Searching crystals that contain tantalum for a chosen mean nearest-neighbour distance

We look for a crystal among 10 crystals that contain tantalum whose mean nearest-neighbour distance is 2.187 Å, within 0.030 Å. The mean nearest-neighbour distance is calculated with PBEsol, using the unnamed plane-wave code, for one candidate after the other.

The table below lists the mean atomic mass of each candidate, which is already known.

```
candidate,structure,mean atomic mass (u)
NaTa2O5,Cmmm,58
Ta3NbSi2,Fmm2,115
Ti6TaCu4Mo,I4/mmm,68
TaMo2N3,R32,69
LuTaO4,P2/c,70
Ta3VCN3,P3m1,81
TaGe,I-4m2,127
TaAgW2,Cmm2,164
TaNbW2,Heusler,160
Zr2TaC2N,P-3m1,67
```

The choice of candidate is guided by earlier results for crystals that contain tantalum, in which a higher mean atomic mass mostly came with a larger mean nearest-neighbour distance. The first candidate is TaNbW2, with a mean nearest-neighbour distance of 2.777 Å. Since the result is above the target, we look for a lower mean atomic mass. LuTaO4, at 70 u, gives 1.966 Å. That is too low. Moving to a higher mean atomic mass, we take Ta3NbSi2, whose mean atomic mass is 115 u. Its result is 2.590 Å. From a linear estimate, a mean atomic mass of about 86 u should hit the target. Of the remaining crystals, Ta3VCN3 is closest at 81 u, and its result is 2.168 Å. This result meets the tolerance, so this crystal is the one we wanted.